## Reaching a chosen volume per atom in GaInSbP (Pmm2) by adjusting biaxial strain in the (001) plane

For GaInSbP (Pmm2), we search for the biaxial strain in the (001) plane that yields a volume per atom of 28.128 Å³, allowing a deviation of 0.040 Å³. Each trial is a calculation with PBE in VASP. For this question we are restricted to runs at -2.4, -1.6, -0.8 and 0 %.

The search opens with a run at -0.8 %, and the result is 27.851 Å³. The result up to this point is too low. It is known that stretching a crystal usually gives it more volume, so the setting has to be shifted accordingly, and with 0 % the calculation gives 28.106 Å³. With this result inside the tolerance, the search stops, having taken two runs in total.